Which of these 11 crystals that contain gallium has a band gap of 0.83 eV, give or take 0.03 eV? We go through them one by one, computing the band gap with LDA in FLEUR MaX-R8.1. The crystal structures were relaxed beforehand with PBE, and these calculations start from those structures. Each candidate's mean atomic mass is already available, as listed here:

| candidate | structure | mean atomic mass (u) |
|---|---|---|
| GaInSb2 | R3m | 107.02 |
| Ga3InSb2As2 | Cmm2 | 89.67 |
| GaN | NiAs type | 41.87 |
| Sc3GaO6 | R-3 | 30.06 |
| TaGa3 | I4/mmm | 97.53 |
| Ga3SbP2 | Imm2 | 65.48 |
| YScGaN3 | I4mm | 40.93 |
| AlGaAg2Te4 | I-4 | 102.86 |
| GaIn2As2N | P3m1 | 77.20 |
| YSc2Ga2N5 | R3m | 38.83 |
| GaSbP2 | P3m1 | 63.36 |

We lean on earlier results for crystals that contain gallium here, which show that those with a higher mean atomic mass mostly have a smaller band gap.

We start with GaSbP2, and its band gap comes out as 0.00 eV. Since that is too low, GaN, with a lower mean atomic mass of 41.87 u, is next. Result: 0.82 eV. With that result, close to 0.83 eV, this crystal is the one the search was looking for.